Task: find the pressure at which the volume per atom of Pd8SiGe3 (Pmm2) reached 14.8 Å³, within 0.1 Å³. Calculations were run with r2SCAN in VASP. Only the settings 0, 4, 8 and 16 GPa were available for runs.

First run at 4 GPa: 14.5 Å³. Since the value was too low and pressure lowers the volume per atom, the setting was moved to 0 GPa. That run gave 14.8 Å³. The search ended here, since the result was inside the tolerance. Total: two runs.